## Searching crystals that contain iodine for a target Young's modulus

Using VASP 6.6.1 with PBEsol, Young's modulus is calculated candidate by candidate to find which of 10 crystals that contain iodine reaches 22.65 GPa within 2.00 GPa.

Previously calculated values of the mean nearest-neighbour distance for all candidates are collected in the table that follows.

```
candidate         mean nearest-neighbour distance (Å)
FeSbI (Pmn2_1)                                  2.515
CsKIBr (P4mm)                                   3.415
Ag2PbAsI (P3m1)                                 2.717
K4IF3 (Pm-3m)                                   3.041
Ag3IBr2 (I4/mmm)                                2.811
CsSnI2Br (Imma)                                 3.223
BaIF (P4/nmm)                                   2.976
Cs2NaI3 (P-3m1)                                 3.553
Ca2AsI (R-3m)                                   3.004
CsK3I4 (Pm-3m)                                  3.614
```

The choice of candidates relies on a trend from earlier results for crystals that contain iodine: a larger mean nearest-neighbour distance mostly goes with a lower Young's modulus. First in line is Cs2NaI3, with a Young's modulus of 12.94 GPa. Next is CsSnI2Br, whose mean nearest-neighbour distance of 3.223 Å is smaller. Its result is 22.88 GPa. This crystal is the one sought, and the search ends after two runs.